Searching crystals that contain tungsten for a target longitudinal speed of sound

This record follows a search through 12 crystals that contain tungsten for a longitudinal speed of sound of 5.3 km/s, within 0.1 km/s. Each candidate is calculated in turn with EAM, using LAMMPS. Earlier calculations provide the volume per atom for all candidates. They are collected here.

| candidate | volume per atom (Å³) |
|---|---|
| Ta3W (Fm-3m) | 17.3 |
| Ag3W5 (C2/m) | 17.0 |
| TaW6 (Fmmm) | 16.1 |
| W3Mo5 (Cmm2) | 15.8 |
| W6Mo (Fmmm) | 15.8 |
| TaW7 (P-4m2) | 16.8 |
| Ta4Co2WMo (P4/nmm) | 15.9 |
| ZrTiW12 (Cmmm) | 16.3 |
| W3Mo4 (R3m) | 15.8 |
| WMo2 (I4/mmm) | 15.8 |
| TaW3 (R-3m) | 16.3 |
| TaW3 (Cmmm) | 16.3 |

We rely on a trend seen in earlier results for crystals that contain tungsten. Those with a larger volume per atom mostly have a lower longitudinal speed of sound.

For the first candidate, Ag3W5, the longitudinal speed of sound comes out as 4.9 km/s. The value lies below the target. The next candidate, TaW7, has a smaller volume per atom of 16.8 Å³ and yields 4.8 km/s. This did not go as the rule of thumb suggested: TaW7 is further from the target. The volume per atom is only part of the picture, so we continue. Since the value falls short of the target, ZrTiW12 was taken next because of its smaller volume per atom of 16.3 Å³. The result is 5.0 km/s. Since the value falls short of the target, TaW6 was taken next because of its smaller volume per atom of 16.1 Å³. The result is 5.0 km/s. Since the value falls short of the target, W6Mo was taken next because of its smaller volume per atom of 15.8 Å³. The result is 5.3 km/s. The search therefore ends with this crystal.